We search 11 crystals that contain germanium for one with a minimum direct gap of 1.5 eV, within 0.1 eV, and calculate the minimum direct gap with AM05 in SIESTA for one candidate at a time. These calculations start from structures that we relax beforehand with PBEsol.

We already know the mean atomic mass of all candidates, as the following table shows.

```
candidate   structure  mean atomic mass (u)
SiGe3Sn2N8       C2/m                    43
Zn2GeSn2O8       C2/m                    44
Ge3TeSeS         P3m1                    76
Si7Ge5           Pmm2                    47
MgGeN2         Pna2_1                    31
GeSn2N4        P2_1/m                    52
SiGeO4             P2                    27
ZrHfGe2O8        C222                    45
Ge2SnSe3         P3m1                    83
Si7Ge             R3m                    34
SiGeP2O            Cc                    36
```

The search relies on earlier results for crystals that contain germanium, in which a higher mean atomic mass mostly comes with a smaller minimum direct gap. For MgGeN2, the first candidate, we get 2.8 eV. Too high. We therefore turn to GeSn2N4, whose mean atomic mass is higher at 52 u, and obtain 0.6 eV. By linear estimate from the last two results, the target lies near a mean atomic mass of 43 u. The closest remaining candidate, SiGe3Sn2N8 at 43 u, gives 0.9 eV. We are below the target and move to a lower mean atomic mass: Si7Ge, at 34 u, yields 1.3 eV. With four runs complete, we find no crystal that meets the goal of 1.5 eV. The data and the guiding rule call for a mean atomic mass from 31 u to 34 u, and no untried candidate lies in that window. The closest we get is 1.3 eV, for Si7Ge.